The aim was a minimum direct gap of 3.342 eV for SrS (rock salt), within 0.009 eV, by varying the pressure. Calculations used PBE in PySCF. The structures used here had been relaxed with r2SCAN. Only 0, 1.5, 3 and 4.5 GPa are available as settings for the runs.

We started at 1.5 GPa. This gives 3.275 eV.

Too low. The next run, at 4.5 GPa, shows which way to go: it gives 3.154 eV.

A straight line through the last two runs reaches the target at about -0.2 GPa. The nearest available setting is 0 GPa, which gives 3.336 eV.

The search stops here, since the result matches 3.342 eV within the tolerance.